## A crystal with a target mean nearest-neighbour distance from a set of crystals of four elements

One candidate at a time, MACE-MPA-0 calculations in MACE give the mean nearest-neighbour distance of 14 crystals of four elements, until one reaches 2.5427 Å within 0.0300 Å. The mean atomic mass of each candidate is already known:

\begin{tabular}{lrr}
\hline
candidate & structure & mean atomic mass (u) \\
\hline
GaIn5As5N & P3m1 & 86.0 \\
Zn2CdSe2S & Imm2 & 72.2 \\
CoNi2IrSi4 & Pm & 60.1 \\
ZrSi2GeO8 & Pm & 29.0 \\
Y2GaSn2As & Amm2 & 93.3 \\
ScGaPN & I-4m2 & 39.9 \\
K2GaInS4 & I-4 & 48.9 \\
BaCu4Pb3Te8 & I4mm & 127.1 \\
MgZn4Cd3O8 & P3m1 & 46.9 \\
ZrTiCN & R3m & 41.3 \\
LaTaGe2O6 & C2/m & 56.1 \\
Al6Sb3As2P & P31m & 59.0 \\
Zn2CdSnO4 & P4mm & 53.2 \\
Ni2Pd2SiGe & P-6m2 & 71.8 \\
\hline
\end{tabular}

Earlier results for crystals of four elements show that those with a higher mean atomic mass mostly have a larger mean nearest-neighbour distance, which guides the choice. The first candidate is Al6Sb3As2P, with a mean nearest-neighbour distance of 2.4860 Å. To raise the result, CoNi2IrSi4 is chosen for its higher mean atomic mass of 60.1 u. It gives 2.3159 Å. The result for CoNi2IrSi4 runs against the rule of thumb and away from the target, showing that more than the mean atomic mass counts. The search goes on. Since the value falls short of the target, Zn2CdSe2S follows, with a higher mean atomic mass (72.2 u) and a result of 2.4392 Å. The last two results, joined by a straight line, point to a mean atomic mass of about 82.4 u. The nearest candidate left is GaIn5As5N (86.0 u), which gives 2.5303 Å. The result meets the target of 2.5427 Å within tolerance, and the search ends with this crystal after four runs.